We search among 11 films that contain sulfur for one whose surface energy equals 0.30 J/m² to within 0.02 J/m². Each candidate is calculated in turn, using LDA in VASP 6.6.1. Earlier calculations give the mean nearest-neighbour distance of each candidate, and these values are listed in the table below.

\begin{tabular}{lrrr}
\hline
candidate & crystal structure & film & mean nearest-neighbour distance (Å) \\
\hline
Na2S(110) & antifluorite & 11.3 Å & 2.7187 \\
MgHgS2(11-20) & R3m & 4.1 Å & 2.3617 \\
ZnS(11-20) & R3m & 7.5 Å & 2.2406 \\
Ti3AgS3(0001) & P6\_3/mmc & 11.2 Å & 2.3818 \\
CaMoS2Cl(100) & I-4m2 & 7.6 Å & 2.4056 \\
VTl2CS(11-20) & P-6m2 & 5.1 Å & 2.3095 \\
CuS(001) & Cmcm & 5.3 Å & 2.2127 \\
Na2SO4(010) & Fddd & 9.5 Å & 1.7204 \\
Mg3ZnS4(110) & P4/mmm & 10.2 Å & 2.4719 \\
Cd2TeS(11-20) & P3m1 & 4.3 Å & 2.5019 \\
CdHgTeS(11-20) & P3m1 & 6.5 Å & 2.5308 \\
\hline
\end{tabular}

In earlier results for films that contain sulfur, a larger mean nearest-neighbour distance has mostly been accompanied by a lower surface energy. We use this trend to decide which of the candidates to examine.

We start with Mg3ZnS4(110), for which the calculation gives 0.52 J/m². Because the last value is too high, the next candidate should have a larger mean nearest-neighbour distance. CdHgTeS(11-20), at 2.5308 Å, is chosen and yields 0.27 J/m². Because the last value is too low, the next candidate should have a smaller mean nearest-neighbour distance. Cd2TeS(11-20), at 2.5019 Å, is chosen and yields 0.30 J/m². Because this result meets the target of 0.30 J/m² within the tolerance, this crystal is the one the search was after.